To find which of 10 crystals that contain lutetium has a band gap of 2.88 eV within 0.10 eV, I calculated the candidates one by one using GPAW at the LDA level. The crystal structures were relaxed beforehand with a different method, HSE06.

The following table gives the known mean atomic mass for every candidate.

| candidate | mean atomic mass (u) |
|---|---|
| LaLuAl2O6 (P4/mmm) | 46.38 |
| LuVO4 (I4_1/amd) | 48.32 |
| Lu2GeTe (I-42d) | 137.54 |
| Lu2SnTe (I-42d) | 149.06 |
| Lu4GeSnTe2 (I-4) | 143.30 |
| LaLu3Y2O9 (Cm) | 65.71 |
| LuYN2 (P-3m1) | 72.97 |
| Ba2LuRuO6 (Fm-3m) | 64.67 |
| Lu2CdSiO6 (R-3) | 58.64 |
| LuMgNO (P4/mmm) | 57.32 |

Earlier results show a tendency among crystals that contain lutetium: a higher mean atomic mass mostly goes with a smaller band gap. This served as a guide for the choice.

A first calculation for Lu2SnTe gave 0.30 eV.

This is too low, so I turned to a crystal with a lower mean atomic mass: LuYN2, whose mean atomic mass is 72.97 u. It gave 0.00 eV.

The result for LuYN2 moved away from the target, against the rule of thumb, so the mean atomic mass is not all that counts. With the result too low, a lower mean atomic mass was called for, and LaLuAl2O6 (46.38 u) came next, giving 3.16 eV.

I estimated the required mean atomic mass at about 48.74 u with a straight line through the last two points. LuVO4, at 48.32 u, was the closest match left and gave 2.92 eV.

That places the crystal within the tolerance, and the search among the candidates ended there.